**Screening of crystals that contain magnesium for a target shear modulus**

Which of 10 crystals that contain magnesium has a shear modulus of 11.34 GPa within 1.00 GPa? To answer this, candidates were calculated one after another using MACE-MPA-0 as implemented in MACE 0.3.16. The table below gives the mean nearest-neighbour distance of each candidate, taken from earlier calculations.

| candidate | mean nearest-neighbour distance (Å) |
|---|---|
| Mg6TeSe3S2 (P3m1) | 2.5595 |
| MgZnSe2 (R-3m) | 2.7017 |
| MgZnCd2O4 (P-4m2) | 2.0642 |
| MgZnO2 (P-6m2) | 2.0179 |
| MgCr4CdSe8 (F-43m) | 2.5663 |
| MgGa2Sb2 (R-3m) | 2.7187 |
| Mg2Zn2HgO5 (R3m) | 2.0181 |
| Mg2ZnCdAgAu (P-6m2) | 2.7663 |
| MgCd (R-3m) | 3.0704 |
| MgTiN2 (I-42d) | 1.9809 |

The choice of the next candidate draws on earlier results for crystals that contain magnesium, in which a larger mean nearest-neighbour distance was mostly accompanied by a lower shear modulus.

The calculation for MgZnO2, the first candidate, gives 47.32 GPa. Being above the target, this result points to a larger mean nearest-neighbour distance. MgCd, with 3.0704 Å, was therefore calculated next and gives 10.81 GPa. Its value matches the target of 11.34 GPa within the tolerance, so this is the crystal being looked for.